A series of PBE calculations with Quantum ESPRESSO was used to identify the strain along [0001] under uniaxial stress at which the volume per atom of GaAlP2 (P3m1) comes to 20.78 Å³, within 0.02 Å³. Calculations are available only at the following settings: -1.6, -0.8, 0, +0.8 and +1.6 %.

At −1.6 %, the calculation gives 20.63 Å³.

Because stretching a crystal usually gives it more volume, a value that is too low indicates on which side the target lies. The next run was therefore made at 0 % and yielded 20.83 Å³.

The runs at −1.6 % and 0 % enclose the target, and the next run, at −0.8 %, gives 20.75 Å³.

Neither −0.8 % nor 0 %, although adjacent and bracketing the target of 20.78 Å³, yields a result within the tolerance. The closest is obtained with −0.8 %, at 20.75 Å³. A linear estimate between the two results gives about −0.50 % for the point at which the target would be met.

The calculations described above are listed in the following table in the order in which they were performed.

| strain (%) | volume per atom (Å³) |
|---|---|
| −1.6 | 20.63 |
| 0 | 20.83 |
| −0.8 | 20.75 |